Target: a density of 12.517 g/cm³, within 0.010 g/cm³, for RhRu (P-3m1). Setting varied: strain along [11-20] under uniaxial stress. Method: PBEsol in VASP 6.6.1. Calculations are available only at 0, +1, +2 and +3 %.

The first run, at +1 %, gives 12.552 g/cm³. So far the result is too high. Because stretching a crystal usually lowers its density, the search moves to +3 %. The result there is 12.434 g/cm³. The linear estimate from the last two runs is about +1.6 %. The closest setting available is +2 %, which gives 12.492 g/cm³. No setting meets the tolerance. The results for +1 % and +2 % bracket the target of 12.517 g/cm³, but neither lies within tolerance. The closest is +2 %, at 12.492 g/cm³. A straight line between the two results reaches 12.517 g/cm³ at about +1.6 %.